For NaEuZn2 (P4/mmm), the question is at which pressure the volume per atom reaches 23.17 Å³, within 0.09 Å³. Calculations with PBE in VASP answer it one run at a time. It helps to keep in mind that the calculations cover just 0, 1, 1.5 and 2 GPa, and nothing beyond these settings.

At 0 GPa, the starting point, the result is 24.97 Å³. It is known that pressure lowers the volume per atom. Because the result obtained so far is too high, the next run uses 1 GPa, and it yields 23.93 Å³.

Drawing a straight line through the two most recent results points to about 1.73 GPa. We take the closest setting, 1.5 GPa, and get 23.51 Å³. A linear estimate from the last two runs puts the target near 1.90 GPa. The nearest setting we can use is 2 GPa, and it yields 23.14 Å³. This is close enough to the target of 23.17 Å³, so the search stops after four runs.

A summary of all these runs, in the order in which they were made, is given in the table.

| pressure (GPa) | volume per atom (Å³) |
|---|---|
| 0 | 24.97 |
| 1 | 23.93 |
| 1.5 | 23.51 |
| 2 | 23.14 |